Finding the biaxial strain in the (0001) plane at which Cd2SeS (R3m) reaches a target mean nearest-neighbour distance

For Cd2SeS (R3m), we look for the biaxial strain in the (0001) plane that brings the mean nearest-neighbour distance to 2.5695 Å, within 0.0007 Å. The runs are done with SevenNet-0+D3(BJ) in SevenNet 0.13.0. Runs can only be done at 0, +0.5, +1 and +1.5 %. Nothing in between is available.

At 0 %, the first calculation yields 2.5677 Å. So far the result is too low. It is known that stretching a crystal usually moves its atoms apart. This points to +0.5 % as the next setting, and it gives 2.5710 Å. Neither 0 % nor +0.5 %, adjacent among the available settings, gives a result within the tolerance, although their results enclose 2.5695 Å. The closer of the two is +0.5 % with 2.5710 Å. A linear estimate places the crossing at about +0.27 %.